Picking one of the films that contain aluminium by its surface energy

The question was which of 17 films that contain aluminium had a surface energy of 0.96 J/m², within 0.04 J/m². We calculated the surface energy one candidate at a time, with EAM in LAMMPS 22 Jul 2025. The mean nearest-neighbour distance of every candidate was already known from earlier calculations. Here they are.

| candidate | crystal structure | film | mean nearest-neighbour distance (Å) |
|---|---|---|---|
| Al3Ni2(11-20) | P-3m1 | 4.0 Å | 2.46 |
| Al7Co(010) | C2/m | 7.1 Å | 2.61 |
| Al6Cu(100) | C2/m | 11.2 Å | 2.62 |
| AlNi(110) | CsCl type | 12.1 Å | 2.44 |
| AlMo3(010) | Immm | 8.8 Å | 2.72 |
| Al4Ag3(100) | C2/m | 17.2 Å | 2.83 |
| Al6Co(100) | C2/m | 8.6 Å | 2.53 |
| Al3Ag(111) | Cu3Au type | 4.7 Å | 2.79 |
| AlPt(110) | P4/mmm | 6.8 Å | 2.65 |
| Al4Cu3(100) | C2/m | 8.8 Å | 2.55 |
| TaAlCo2(110) | Heusler | 4.2 Å | 2.55 |
| MgAl2(0001) | CdI2 type | 21.5 Å | 2.92 |
| Al3Cu2(11-20) | P-3m1 | 6.1 Å | 2.44 |
| TiAl2(001) | I4_1/amd | 18.1 Å | 2.82 |
| Al2Cu(101) | I4/mcm | 9.4 Å | 2.51 |
| MgAl(11-20) | R-3m | 9.2 Å | 2.88 |
| AlCoAg(11-20) | P3m1 | 4.2 Å | 2.57 |

We relied on a trend seen in films that contain aluminium. Where the mean nearest-neighbour distance was larger, the surface energy was mostly lower. The next candidate was picked on that basis.

We started with Al2Cu(101). It gave 1.22 J/m².

Too high. The next candidate needed a larger mean nearest-neighbour distance. Al7Co(010) had 2.61 Å and gave 1.39 J/m².

Against the rule of thumb, Al7Co(010) took us further from the target. Clearly mean nearest-neighbour distance was not the only factor. The search continued. As the value is above the target, Al3Ag(111) is chosen next for its larger mean nearest-neighbour distance of 2.79 Å. It yields 0.97 J/m².

This was the crystal we were looking for. The search stopped.